Calculations with HSE06@PBE in GPAW 26.7.0 were used to find the biaxial strain in the (001) plane at which HfO2 (P4_2/nmc) has a minimum direct gap of 6.474 eV, within 0.010 eV. All structures used here had first been relaxed with PBEsol. Calculations are restricted to the settings 0, +0.5, +1 and +1.5 %, and no others can be run.

A first run was made at +1.5 % and gave 6.374 eV. Since the first run already used an extreme setting and its value came out too low, the search could only continue in one direction. The next run was made at +0.5 %, which gave 6.557 eV. A straight line through the last two results gives about +0.95 % for the target. The nearest available setting is +1 %, which gave 6.468 eV. The tolerance is met by this value, so the search was concluded.